Goal: an energy above the bulk of 0.504 J/m² (within 0.004 J/m²) for PtAsBr (P3m1), reached by changing the number of layers. Calculations were done with PBE+D3(BJ) in GPAW 26.7.0. Calculations could be set up at 1, 2, 3 and 4 layers and at no other settings.

Starting at 2 layers, we obtained 0.472 J/m². Too low. With only one point the direction was unclear, so we ran a second calculation at 4 layers, which gave 0.515 J/m². The target lay between the results at 2 layers and 4 layers, so the next run was at 3 layers, between the two. It gave 0.505 J/m². That result met the target of 0.504 J/m², and no further runs were made.